This memo records a search for the pressure at which BaAl2SnO6 (P4/mmm) has a density of 6.71 g/cm³, within 0.02 g/cm³, using LDA in SIESTA. The accessible settings are limited to 0, 4, 8 and 12 GPa.

At 0 GPa, the first result is 6.45 g/cm³. Status: too low. Because pressure raises the density, the search moves to 4 GPa, which yields 6.58 g/cm³. The last two runs, joined by a straight line, give an estimate of about 8.0 GPa. The next run is at 8 GPa, the nearest setting available, and gives 6.71 g/cm³. The target of 6.71 g/cm³ is met within tolerance, and the search stops here.